### Finding the biaxial strain in the (001) plane that gives BaScInSi2 (Cmmm) a target volume per atom

This search asks which biaxial strain in the (001) plane gives BaScInSi2 (Cmmm) a volume per atom of 25.25 Å³, within 0.04 Å³. The calculations are done with PBE in GPAW. Runs can be done at -2.4, -1.2, 0, +1.2 and +2.4 %, but not at any setting in between or beyond.

We start at 0 % and get 25.08 Å³.

The current result is too low. Given that stretching a crystal usually gives it more volume, the setting +2.4 % is the sensible next step, and it yields 25.36 Å³.

A straight line through the last two runs reaches the target at about +1.5 %. The nearest available setting is +1.2 %, which gives 25.27 Å³.

That is close enough to the target of 25.25 Å³, so the search ends after three runs.